We're looking among 15 point defects in crystals that contain lead for one with a maximum gap near the Fermi level of 2.013 eV, give or take 0.080 eV. Each candidate is calculated with PBE in VASP, one after the other.

Earlier calculations give us the distance to the site's neighbours for each candidate. They are collected here:

```
candidate   crystal structure                                                                defect  mean distance to neighbours (Å)
GePbB2O6                  R-3                                            Bi-doped, cell of 40 atoms                            2.582
HfTiPb2O6                Pmm2                                            Zr-doped, cell of 40 atoms                            2.122
Pb2TeS                   R-3m  Se-doped, −1.5% biaxial strain in the (0001) plane, cell of 28 atoms                            3.092
MgPbSeS                   R3m                                            Cl-doped, cell of 28 atoms                            2.699
SnPb2O4              P4_2/mbc                                            Al-doped, cell of 28 atoms                            1.982
PbSe                rock salt                                                              12.5% Ag                            2.984
Pb2TeSe                  R-3m                                            As-doped, cell of 28 atoms                            3.025
PbICl                    Pnma                                            Se-doped, cell of 24 atoms                            3.006
Li4PbSe2I2             P4/mmm                                            Te-doped, cell of 36 atoms                            2.854
Pb8Te7Se                 C2/m                                                              12.5% Sb                            3.157
NbAlPb2O6                Pmm2                                                               8.33% N                            2.013
La2PbS4                 I-42d                                            Al-doped, cell of 28 atoms                            2.980
PbS                 rock salt                                            Se-doped, cell of 32 atoms                            3.057
BaTi2PbO6                I4mm                                             F-doped, cell of 30 atoms                            2.158
Si2PbN4                 I-42d                                            Ga-doped, cell of 28 atoms                            1.954
```

So for point defects in crystals that contain lead, the earlier results suggest a rule: when the distance to the site's neighbours is larger, the maximum gap near the Fermi level is mostly smaller. We use that to pick candidates. For the first run we take As-doped Pb2TeSe and get 0.523 eV. The value is below the target, so we move to F-doped BaTi2PbO6, with its smaller distance to the site's neighbours of 2.158 Å. It gives 2.036 eV. Since the result is within the tolerance of the target value, this is the crystal we wanted.